Screening crystals that contain mercury by maximum zone-centre phonon frequency without LO shift

The search covers 12 crystals that contain mercury and seeks a maximum zone-centre phonon frequency without LO shift of 172.12 cm⁻¹, within 7.00 cm⁻¹, using r2SCAN in the unnamed code for one candidate after another.

Earlier calculations give the bulk modulus of each candidate, as the following table lists.

| candidate | bulk modulus (GPa) |
|---|---|
| Hg3TeS2 (P3m1) | 50 |
| NaHgP (P6_3mc) | 33 |
| HgTe (P3_221) | 13 |
| Mg2ZnHg3O6 (C2/m) | 111 |
| CdHg2Te2Se (P3m1) | 43 |
| Hg5Se2S3 (I-4m2) | 55 |
| MgHg4S5 (I-4m2) | 59 |
| HgS (wurtzite) | 58 |
| CdHg3SeS3 (Amm2) | 56 |
| ZnHgTeSe (P3m1) | 47 |
| ZnHg4S5 (I-4m2) | 62 |
| CdHgSeS (Pmm2) | 55 |

The search relies on a trend from earlier results for crystals that contain mercury: where the bulk modulus is higher, the maximum zone-centre phonon frequency without LO shift is mostly higher as well. The first result, for Hg3TeS2, is 268.03 cm⁻¹. Since the value lies above the target, the search picks NaHgP, whose bulk modulus of 33 GPa is lower. It gives 219.38 cm⁻¹. The last two results, joined by a straight line, point to a bulk modulus of about 16 GPa. HgTe (13 GPa) lies nearest and gives 176.78 cm⁻¹. This matches the target of 172.12 cm⁻¹, and the search ends after three runs.